Finding the biaxial strain in the (100) plane that gives Ni4CuAgSn2 (P4/mmm) a chosen density

Our target is a density of 9.683 g/cm³ for Ni4CuAgSn2 (P4/mmm), within 0.020 g/cm³. We vary the biaxial strain in the (100) plane and calculate each setting with PBE in VASP. The answer has to come from a fixed set of settings, because runs are possible only at -3, -2, -1 and 0 %.

We start with -1 % and obtain 9.536 g/cm³. The last value is too low, and stretching a crystal usually lowers its density. So we step to -3 %, where the calculation returns 9.748 g/cm³. The last two runs, joined by a straight line, put the target at about -2.4 %. We take -2 % as the nearest setting and find 9.641 g/cm³. The target, 9.683 g/cm³, lies between the results for -3 % and -2 %, but neither is within the tolerance. The closest is -2 %, with 9.641 g/cm³. A straight line between the two results reaches the target at about -2.4 %.